Which share of Se replaced by S gives Se (Pm-3m) the volume per atom we want?

For Se (Pm-3m), which share of Se replaced by S gives a volume per atom of 16.566 Å³, within 0.300 Å³? I find out by running PBEsol calculations in VASP. For this exercise, runs are possible at 0, 25, 50, 75 and 100 % only.

I start at 50 % and get 19.130 Å³. The value is above the target. With a single run I cannot tell the direction, so I try 75 % next and get 17.786 Å³. The linear estimate from the last two runs is about 98 %. I use 100 %, the nearest available setting, which gives 16.430 Å³. This meets the target of 16.566 Å³ within the tolerance, and the search stops.